This search aims to find which of 12 crystals of two elements reaches a transverse speed of sound of 2.89 km/s, to within 0.09 km/s. The calculations use MACE-MPA-0 in MACE 0.3.16, one crystal after another. For every candidate, the mean nearest-neighbour distance is known from previous calculations, as the following table shows.

```json
[
  {"candidate": "Lu2O3 (P-3m1)", "mean nearest-neighbour distance (Å)": 2.216},
  {"candidate": "MgCd (R-3m)", "mean nearest-neighbour distance (Å)": 3.070},
  {"candidate": "YGa2 (P6/mmm)", "mean nearest-neighbour distance (Å)": 2.691},
  {"candidate": "CuIr (WC type)", "mean nearest-neighbour distance (Å)": 2.650},
  {"candidate": "CoRh (Fd-3m)", "mean nearest-neighbour distance (Å)": 2.640},
  {"candidate": "Ti2Zn (P6_3/mmc)", "mean nearest-neighbour distance (Å)": 2.655},
  {"candidate": "VRh3 (Cu3Au type)", "mean nearest-neighbour distance (Å)": 2.701},
  {"candidate": "FeCo4 (I4/mmm)", "mean nearest-neighbour distance (Å)": 2.472},
  {"candidate": "NaSn3 (Cu3Au type)", "mean nearest-neighbour distance (Å)": 3.350},
  {"candidate": "Nb5Mo3 (P4/mmm)", "mean nearest-neighbour distance (Å)": 2.784},
  {"candidate": "Si2C (I-4m2)", "mean nearest-neighbour distance (Å)": 1.987},
  {"candidate": "Sn3N4 (I-43d)", "mean nearest-neighbour distance (Å)": 2.074}
]
```

In earlier calculations on crystals of two elements, a larger mean nearest-neighbour distance has mostly been accompanied by a lower transverse speed of sound, which gives the search a sensible direction.

1. To start with, MgCd is calculated and gives 1.47 km/s.
2. That is too low, so the next candidate should have a smaller mean nearest-neighbour distance: FeCo4, with 2.472 Å. It gives 2.87 km/s.

With that, the target of 2.89 km/s is met within the tolerance, and the search has found its crystal after two runs.